On the pressure required for a given lattice parameter a in Si3Sn (P3m1)

Using VASP and PBEsol, a series of runs was performed on Si3Sn (P3m1) to locate the pressure at which its lattice parameter a equals 3.887 Å within 0.005 Å. The setting may take the values 0, 1.5, 3 and 6 GPa and no others.

The value obtained at 0 GPa, the starting point, is 3.990 Å. So far the value is too high. It is known that pressure usually shortens the lattice parameters. The search therefore continues with 1.5 GPa, and the result is 3.962 Å.

A straight line through the last two runs reaches the target at about 5.5 GPa. The nearest available setting, 6 GPa, gives 3.890 Å. The tolerance is satisfied with this run, which concludes the search after three runs.